This section follows a search through 12 crystals of the Cu3Au type for a longitudinal speed of sound of 5.919 km/s, with a tolerance of 0.100 km/s, where each candidate was calculated in turn with vdW-DF-cx in SIESTA. The table below lists the mean nearest-neighbour distance of each candidate, as known from earlier calculations.

| candidate | mean nearest-neighbour distance (Å) |
|---|---|
| HfIr3 | 2.783 |
| TaRh3 | 2.730 |
| TaIr3 | 2.753 |
| YAl3 | 3.001 |
| NbIr3 | 2.752 |
| ScAl3 | 2.899 |
| NbRh3 | 2.729 |
| YIn3 | 3.244 |
| ScGa3 | 2.889 |
| YPb3 | 3.421 |
| ScIn3 | 3.168 |
| YPt3 | 2.882 |

Among crystals of the Cu3Au type, a larger mean nearest-neighbour distance has mostly gone along with a lower longitudinal speed of sound in earlier results, which served as a guide in this search. The search begins with TaIr3, which gives a longitudinal speed of sound of 5.577 km/s. Being too low, the result leads to NbRh3, a candidate with a smaller mean nearest-neighbour distance of 2.729 Å. Its calculation gives 6.563 km/s. Since the result lies above the target, the next candidate has a larger mean nearest-neighbour distance. It is NbIr3, at 2.752 Å, and it gives 5.859 km/s. The value is close enough to 5.919 km/s to identify this crystal as the one sought, after three runs.